The task is to pick out, from 10 crystals of space group P4_2/nmc, a crystal whose density is 4.80 g/cm³ within 0.10 g/cm³. Candidates are run one after another with PBEsol in VASP 6.6.1.

Known mean atomic mass for all candidates:

```json
[
  {"candidate": "NaClO4", "mean atomic mass (u)": 20.4},
  {"candidate": "Cd3As2", "mean atomic mass (u)": 97.4},
  {"candidate": "Zn3As2", "mean atomic mass (u)": 69.2},
  {"candidate": "Zn3Sb2", "mean atomic mass (u)": 87.9},
  {"candidate": "Ca4OF6", "mean atomic mass (u)": 26.4},
  {"candidate": "RbClO4", "mean atomic mass (u)": 30.8},
  {"candidate": "Mg4OF6", "mean atomic mass (u)": 20.7},
  {"candidate": "TiO2", "mean atomic mass (u)": 26.6},
  {"candidate": "Sn2OF2", "mean atomic mass (u)": 58.3},
  {"candidate": "HfSe2", "mean atomic mass (u)": 112.1}
]
```

Guide for the search: among crystals of space group P4_2/nmc, the mean atomic mass and the density have mostly risen together in earlier results, a higher mean atomic mass going with a higher density.

Run 1: Zn3Sb2, with a density of 6.06 g/cm³. Since the last result is too high, tried Zn3As2 (a lower mean atomic mass, 69.2 u) and got 5.76 g/cm³. That is above the target. Moved to a lower mean atomic mass with Sn2OF2, at 58.3 u. Result: 5.74 g/cm³. Too high, so next a crystal with a lower mean atomic mass: RbClO4 (mean atomic mass 30.8 u), which gives 2.94 g/cm³. No crystal found. From what has been calculated, and from the rule the search followed, a suitable crystal ought to have a mean atomic mass somewhere between 30.8 u and 58.3 u. None of the candidates not yet tried sits in that interval. The nearest value obtained was that of Sn2OF2, 5.74 g/cm³.